This record addresses the following question: at which shear strain between [100] and [010] does the Fermi velocity of GaAlSb2 (Cm) reach 9.104 ×10⁵ m/s, within 0.007 ×10⁵ m/s? The answer is determined by calculations with PBE+D3(BJ) in GPAW. Structural relaxation was carried out separately, with r2SCAN, before the properties were computed. The search is restricted to the computed settings, namely 0, +1.12, +2.25 and +3.38 %.

At 0 %, the initial calculation yields 9.172 ×10⁵ m/s. The search began at the end of the range of settings. That result exceeded the target, which leaves settings in only one direction. Accordingly, +1.12 % followed, with a result of 9.142 ×10⁵ m/s. A straight line through the last two runs reaches the target at about +2.5 %. The nearest available setting is +2.25 %, which gives 9.108 ×10⁵ m/s. This value lies within the tolerance of the target, and the search stops after three runs.

A complete list of the runs described above follows, arranged in the order of execution.

| strain (%) | mean Fermi velocity (×10⁵ m/s) |
|---|---|
| 0 | 9.172 |
| 1.12 | 9.142 |
| 2.25 | 9.108 |